**Search over share of B replaced by Ga for a chosen band gap of BN (zinc blende)**

Target: a band gap of 5.8 eV for BN (zinc blende), within 0.2 eV. Setting varied: share of B replaced by Ga. Each run is calculated with GLLB-SC in GPAW. These calculations start from structures relaxed with another method, r2SCAN. Runs are available only at the following settings: 0, 25, 50, 75 and 100 %.

Starting at 75 %, the run returns 4.0 eV. Too low, but a single run cannot show which way to move. The second run, at 50 %, yields 5.1 eV.

A straight line through the last two runs reaches the target at about 34 %. The nearest available setting is 25 %, which gives 5.9 eV. This value is close enough to the target, and the search stops here.